### The maximum zone-centre phonon frequency without LO shift of crystals that contain calcium and the search for a specified value

Calculations with PET-MAD-S 1.6, performed in UPET for one candidate at a time, are used to find which of 10 crystals that contain calcium has a maximum zone-centre phonon frequency without LO shift of 181.4 cm⁻¹ to within 6.0 cm⁻¹.

The volume per atom of each candidate is known from earlier calculations and is listed below.

```
candidate   structure  volume per atom (Å³)
CaZn2SbP         P3m1                  22.1
CaHgBr3           R3c                  33.1
Ba2CaWSe6        I4/m                  28.5
Ca4ZnBi          P4mm                  32.1
BaCaAg2Si2       Pmm2                  25.4
CaCl2        fluorite                  25.1
SrCaPI         P4/mmm                  31.2
CaZnO2          P-4m2                  13.0
CaCuAs         P4/nmm                  19.4
CaZn2Si2         Imm2                  17.9
```

The choice of candidates is guided by earlier results for crystals that contain calcium, in which a larger volume per atom mostly accompanies a lower maximum zone-centre phonon frequency without LO shift. The first candidate is SrCaPI, with a calculated maximum zone-centre phonon frequency without LO shift of 210.9 cm⁻¹. This is too high, so a crystal with a larger volume per atom is taken next. The choice is CaHgBr3, with a volume per atom of 33.1 Å³, and it gives 179.3 cm⁻¹. The search among the crystals is therefore complete, with this crystal meeting the target of 181.4 cm⁻¹.